# Setting the biaxial strain in the (0001) plane to get the target maximum zone-centre phonon frequency without LO shift for Mg2ZnO3 (P-3m1)

To see where the maximum zone-centre phonon frequency without LO shift of Mg2ZnO3 (P-3m1) comes to 644.99 cm⁻¹ within 2.00 cm⁻¹, I varied the biaxial strain in the (0001) plane and calculated each case with LDA in VASP 6.6.1. Any run I do has to be at one of -2, -1, 0, +1 and +2 %, as no other settings are possible.

The first calculation was at 0 %. It came out at 634.22 cm⁻¹. This was too low. To see which way the value moves, I ran -1 % as well and got 646.08 cm⁻¹. This is close enough to 644.99 cm⁻¹, and the search ended with that run.